### Finding a wanted density among crystals of three elements

Find one of 8 crystals of three elements whose density is 10.5 g/cm³, within 0.2 g/cm³. You compute the candidates one after another using PBE in SIESTA 5.4.2.

The mean atomic mass is known for all candidates and appears in the following table.

| candidate | structure | mean atomic mass (u) |
|---|---|---|
| LiTaO3 | R3c | 47.2 |
| Al3InN4 | Pmmm | 31.5 |
| SiGe4C3 | P3m1 | 44.3 |
| BaHgBi | P-6m2 | 182.3 |
| NbAlO4 | P-4m2 | 30.6 |
| LiNbO3 | R-3 | 29.6 |
| Hf3Ti2N5 | I4/mmm | 70.1 |
| NbW4C5 | I4/mmm | 88.8 |

Among crystals of three elements, those with a higher mean atomic mass mostly have a higher density in earlier results, and this guides our choice.

The first candidate is NbW4C5, and its density comes out as 13.8 g/cm³.

Too high, so you choose SiGe4C3, whose mean atomic mass is lower at 44.3 u. The calculation gives 4.9 g/cm³.

From a linear estimate, the target sits at a mean atomic mass of about 72.3 u. Hf3Ti2N5, with 70.1 u, is the nearest candidate left and gives 10.5 g/cm³.

With 10.5 g/cm³, Hf3Ti2N5 is close enough to 10.5 g/cm³, and you stop after three runs.